**Solution: a crystal among crystals of space group P3m1 with a set longitudinal speed of sound**

Among 12 crystals of space group P3m1, we look for one with a longitudinal speed of sound within 0.10 km/s of 6.31 km/s. Calculations with PET-MAD-S 1.6 in UPET 0.3.1 are run for one candidate at a time. The mean nearest-neighbour distance of the candidates, from earlier calculations, is as follows.

| candidate | mean nearest-neighbour distance (Å) |
|---|---|
| Si5C | 2.1248 |
| TaV2Si3C6 | 1.9210 |
| Ga2AsP | 2.3879 |
| Nb3Al2WC2 | 2.3224 |
| CaAlAs | 2.6953 |
| CuPtIrRu | 2.6323 |
| Al2InPN2 | 2.0435 |
| Zr2TaSiC4 | 2.0396 |
| WMoSiGe | 2.5098 |
| Zn3Hg3Te5Se | 2.6798 |
| InBAsP | 2.1518 |
| VWCN | 2.0901 |

For crystals of space group P3m1, earlier results show that mean nearest-neighbour distance and longitudinal speed of sound mostly move in opposite directions: a larger mean nearest-neighbour distance usually means a lower longitudinal speed of sound. The choice follows from this.

We begin with Al2InPN2. Its longitudinal speed of sound comes out as 7.01 km/s. This is too high, so the next candidate should have a larger mean nearest-neighbour distance: InBAsP, with 2.1518 Å. It gives 5.45 km/s. A linear estimate based on the last two results points to a mean nearest-neighbour distance of about 2.0921 Å. We take VWCN, whose mean nearest-neighbour distance of 2.0901 Å is closest among those left, and get 6.36 km/s. Its value matches the target of 6.31 km/s within the tolerance, and the search stops after three runs.